**Locating the pressure at which SiO2 (P3_121) attains a given band gap**

The aim was to find the pressure for which SiO2 (P3_121) has a band gap of 5.85 eV, to a tolerance of 0.03 eV. Calculations were carried out with PBEsol in the unnamed code. Runs are available at -2, -1, 0, 1.8, 3, 4.2, 9, 30 and 60 GPa and at no other settings.

The search started at 0 GPa, where the value obtained was 5.72 eV.

The value is too low, and one point alone does not indicate the direction of the trend. A second run at 1.8 GPa gave 5.85 eV.

With this value inside the tolerance, the search was concluded.